Finding the biaxial strain in the (110) plane that gives Zn4Si3GeN8 (P-4) a desired band gap

To find out which biaxial strain in the (110) plane gives Zn4Si3GeN8 (P-4) a band gap of 2.902 eV, within 0.010 eV, we carry out a series of vdW-DF-C09 calculations in SIESTA 5.4.2. These calculations start from structures previously relaxed with r2SCAN. Calculations are available only at the following settings: -0.8, 0, +0.8 and +1.6 %.

We begin at 0 % and obtain 3.086 eV. Being above the target, this result calls for a second run to find the trend. At −0.8 % we obtain 3.164 eV. Following a straight line through the previous two results leads to about +1.89 %, so the next run is at +1.6 %. It gives 2.901 eV. Since this agrees with 2.902 eV within the tolerance, the search is complete after three runs.